At which biaxial strain in the (001) plane does Ta2NbSi6 (C222) reach a strain normal to the plane of 0.6 %, within 0.1 %? r2SCAN calculations in VASP answer this. The search is restricted to the settings -3, -1.5, +1.5 and +3 %.

Start at +1.5 %, which gives −0.5 %.

The current value is too low. As a crystal that is stretched in a plane usually gets thinner across it, −1.5 % is the setting to try next. It gives 0.5 %. This is within the tolerance of the target, so the search ends.